The task is to find the strain along [100] under uniaxial stress giving MgZnO2 (P4/mmm) a density of 5.40 g/cm³, to within 0.01 g/cm³. Runs are done with PBEsol in VASP 6.6.1. Calculations can be run at -4.5, -3, -1.5 and 0 % and at no other settings.

Starting at -1.5 % gives 5.32 g/cm³.

The value so far is too low. Since stretching a crystal usually lowers its density, the next run used -3 %, which gave 5.36 g/cm³.

By a straight line through the last two points, the target lies near -4.5 %. At -4.5 %, the closest available, the result is 5.40 g/cm³.

The result meets the target of 5.40 g/cm³ within tolerance, and the search is complete.